This search asks which share of Th replaced by La gives ThCdIr (P-62m) a formation energy of -0.6020 eV/atom, to within 0.0040 eV/atom. Each step is a PET-OMat-S calculation in UPET. Only the settings 0, 33.3, 66.7 and 100 % are available for calculation.

The search opens at 100 % with a result of -0.5359 eV/atom. No setting lies past the first one, and that first run gives a value that is too high. The search therefore turns to the remaining side and tries 33.3 %, which produces -0.6001 eV/atom. This result lies close enough to the target of -0.6020 eV/atom, and the search ends after two runs.